Finding the volume per atom that gives Ag (diamond) a chosen pressure

Calculations with BLYP in VASP 6.6.1 are used to find the volume per atom at which Ag (diamond) has a pressure of -0.8 GPa, to within 0.3 GPa. The choice is limited to 28.51, 29.806, 31.102 and 33.694 Å³, because runs were possible only at these settings.

The first run, at 29.806 Å³, gives 2.6 GPa. Up to this point the value was too high. It is known that a smaller volume means a higher pressure, so the search moved to 31.102 Å³ and obtained 1.2 GPa. The last two runs give a linear estimate of about 33.0 Å³. The nearest setting to this is 33.694 Å³, where the result is -0.8 GPa. The result lies close enough to -0.8 GPa to count as a match, and the search stopped here.